We search 15 crystals that contain barium for a mean nearest-neighbour distance of 2.1197 Å within 0.0300 Å, computing one candidate at a time with MACE-MPA-0 in MACE.

For each candidate you already know the mean atomic mass, as listed here.

| candidate | structure | mean atomic mass (u) |
|---|---|---|
| Ba4TiSn3O12 | Im-3m | 57.3 |
| Ba2PbBiO6 | C2/m | 78.7 |
| Ba2HfRuO6 | Fm-3m | 65.0 |
| BaIrPbO4 | I4mm | 85.8 |
| Ba4Sn5PbO15 | P4/mmm | 63.6 |
| BaCaNb2O6 | Imm2 | 45.9 |
| BaSrPt2Sb6 | Amm2 | 134.6 |
| BaZrNbPbO6 | F-43m | 62.5 |
| BaSr2Ru3O9 | Cmmm | 50.7 |
| BaMgC2O6 | R-3m | 28.2 |
| BaAu4As2 | R-3m | 153.6 |
| BaSc2SnO6 | R3 | 44.2 |
| Ba3CaTa2O9 | P6_3/mmc | 63.9 |
| Ba2Hf2SO5 | Pmmm | 74.4 |
| BaZr2PbO6 | Pmm2 | 62.3 |

Earlier results for crystals that contain barium show that a higher mean atomic mass mostly goes with a larger mean nearest-neighbour distance. We use this to choose the next candidate.

The search begins with Ba4Sn5PbO15. The calculation yields a mean nearest-neighbour distance of 2.2538 Å. Too high, so you choose BaSr2Ru3O9, whose mean atomic mass is lower at 50.7 u. The calculation gives 2.1552 Å. A linear estimate from the last two results points to a mean atomic mass near 46.1 u. The closest remaining candidate is BaCaNb2O6 (45.9 u), which yields 2.1620 Å. The rule of thumb fails for BaCaNb2O6, whose result lies further from the target. Other factors besides the mean atomic mass matter, and the search continues. Since the value exceeds the target, BaSc2SnO6 comes next, with a lower mean atomic mass of 44.2 u. It gives 2.1362 Å. That matches the target of 2.1197 Å, and the search ends after four runs.